## Search for the biaxial strain in the (0001) plane that yields a target minimum direct gap in Cd2GeSnO6 (R3)

A target minimum direct gap of 0.556 eV for Cd2GeSnO6 (R3), within 0.008 eV, is approached by varying the biaxial strain in the (0001) plane, with each run computed using PBE in VASP. The search was confined to the discrete settings -1, -0.5, 0, +0.5 and +1 %.

An initial run at 0 % yields 0.595 eV. A value above the target is obtained, so a second point is required to establish the trend. At -1 %, 0.669 eV results. Linear estimation based on the last two runs gives a setting of about +0.53 %. The run at +0.5 %, the closest available, results in 0.553 eV. This satisfies the target of 0.556 eV: at +0.5 %, a value of 0.553 eV is obtained after three runs.

A complete list of the runs, in order of execution, is provided in the following table.

| strain (%) | minimum direct gap (eV) |
|---|---|
| 0 | 0.595 |
| -1 | 0.669 |
| 0.5 | 0.553 |